**Selecting a crystal by maximum zone-centre phonon frequency without LO shift from among crystals of space group R3m that contain selenium**

Among 10 crystals of space group R3m that contain selenium, we look for one whose maximum zone-centre phonon frequency without LO shift lies within 6 cm⁻¹ of 298 cm⁻¹. The calculations use the unnamed code at the r2SCAN+rVV10 level, one candidate at a time.

Values of volume per atom from earlier calculations are available for all candidates:

| candidate | volume per atom (Å³) |
|---|---|
| GeSb2Se4 | 25.9 |
| WSe2 | 20.7 |
| Hg2TeSe | 31.8 |
| Sc2GeSe4 | 24.5 |
| InSe | 29.4 |
| GeBi2Se4 | 27.8 |
| Cd2TeSe | 31.4 |
| MoSe2 | 20.6 |
| Ga2TeSe | 27.5 |
| Pb2TeSe | 40.2 |

Earlier results for crystals of space group R3m that contain selenium show that those with a larger volume per atom mostly have a lower maximum zone-centre phonon frequency without LO shift, and this guides the choice of the next candidate. The first candidate is MoSe2, with a calculated maximum zone-centre phonon frequency without LO shift of 352 cm⁻¹. As the value exceeds the target, a crystal with a larger volume per atom is chosen next. This is GeSb2Se4, at 25.9 Å³, and the result is 218 cm⁻¹. Linear estimate for the volume per atom at the target: about 22.7 Å³. Nearest remaining candidate: Sc2GeSe4, at 24.5 Å³, giving 299 cm⁻¹. This is the crystal the search was looking for, so it ends here.